Tuning the minimum direct gap of Si3Ge (P3m1) by biaxial strain in the (0001) plane

We want the biaxial strain in the (0001) plane at which Si3Ge (P3m1) has a minimum direct gap of 0.772 eV, to within 0.030 eV. The runs below use WC in PySCF 2.15.1. Before these calculations, all structures had been relaxed with PBEsol. For this question, the choice is limited to -1.6, -0.8, 0, +0.8 and +1.6 %, since those are the only settings at which runs are possible.

Run 1 is at 0 % and yields 0.626 eV. This falls short of the target, but the direction of change is not yet known. A run at -0.8 % gives 0.752 eV. This is acceptably close to the target of 0.772 eV, so the search is complete.